### Strain along [010] under uniaxial stress required for a chosen minimum direct gap in Al2GaSb3 (Imm2)

The aim is to find the strain along [010] under uniaxial stress at which Al2GaSb3 (Imm2) has a minimum direct gap of 0.86 eV to within 0.01 eV, using PBEsol in GPAW. We can carry out calculations at 0, +0.75, +1.5 and +2.25 %, and at no other settings.

Starting at 0 %, we obtain 0.95 eV. Starting from an extreme setting gave a value above the target. That leaves only the settings on one side, and +1.5 % comes next, at 0.86 eV. That meets the tolerance, and the search finishes after two runs.